Identification of a crystal of prescribed Young's modulus among crystals that contain manganese

Which of 14 crystals that contain manganese has a Young's modulus of 168 GPa, within 9 GPa? The Young's modulus is calculated with r2SCAN in the unnamed code, one candidate at a time. The table below lists the candidates together with their formation energy, as obtained in earlier calculations.

| candidate | formation energy (eV/atom) |
|---|---|
| MnGaInTe4 (I-4) | -0.4941 |
| Mn2N (P-31m) | -0.3540 |
| MnAl2Si (P6_3/mmc) | -0.1961 |
| MnCoRhGe (F-43m) | -0.4330 |
| SrMnSeO6 (P312) | -1.8285 |
| MnZnF6 (Fm-3m) | -2.6317 |
| TiMnCo4Sn2 (P4/nmm) | -0.2734 |
| MnAlNiRh (Pmmm) | -0.6616 |
| MnCd2Re5Ge4 (Cmmm) | 0.3090 |
| Mn4Co3Ni (P4/mmm) | -0.2024 |
| MnCoF6 (R-3) | -2.5463 |
| MgMnF6 (Fm-3m) | -3.1134 |
| TiMnRhGe (F-43m) | -0.5445 |
| La2MnCdO6 (R-3) | -2.7803 |

For crystals that contain manganese, a higher Young's modulus has mostly been found together with a higher formation energy in earlier results, and candidates are chosen on this basis.

Starting with Mn4Co3Ni, the result is 276 GPa.

The value exceeds the target. Next, SrMnSeO6 is chosen for its lower formation energy (-1.8285 eV/atom), and 152 GPa is obtained.

Since the result is too low, a higher formation energy is required. The candidate MnAlNiRh (-0.6616 eV/atom) gives 223 GPa.

On the basis of the results obtained and the rule by which the search was guided, the wanted crystal is expected to have a formation energy between -1.8285 eV/atom and -0.6616 eV/atom. No untried candidate falls within this range, and the search is therefore closed without a match. The closest result, 152 GPa, was obtained for SrMnSeO6.